## Searching among crystals of space group Cmmm for a crystal with a chosen formation energy

Which of 11 crystals of space group Cmmm has a formation energy of -2.5367 eV/atom, to within 0.1000 eV/atom? The formation energy is calculated for one candidate after another with AM05 in SIESTA.

Listed here is mean nearest-neighbour distance for the candidates, as found in earlier calculations.

```
candidate   mean nearest-neighbour distance (Å)
Ca3MgF8                                    2.26
Ca3ZnO4                                    2.30
VSi                                        2.47
Zr2InNiAu                                  2.67
BaCd2S3                                    2.64
TiSi                                       2.62
Ca3ZnF8                                    2.26
WGeO4                                      1.93
Mg3PbSe2S2                                 2.71
SrCd2S3                                    2.62
TaNbO4                                     2.01
```

For crystals of space group Cmmm, earlier results indicate that formation energy is mostly higher where mean nearest-neighbour distance is larger. The search uses this to pick candidates.

1. Starting with SrCd2S3, the calculation gives -0.9175 eV/atom.
2. Since the result is too high, Ca3MgF8 is chosen next for its smaller mean nearest-neighbour distance of 2.26 Å, and it gives -3.8790 eV/atom.
3. Next, VSi is chosen, since its mean nearest-neighbour distance of 2.47 Å lies nearest to the 2.42 Å given by a straight line through the last two results. It gives -0.4422 eV/atom.
4. Joining the last two results by a straight line gives a mean nearest-neighbour distance of about 2.34 Å. Ca3ZnO4, with 2.30 Å, is nearest among those left and yields -2.6214 eV/atom.

This crystal is the one that was looked for, and the search ends here.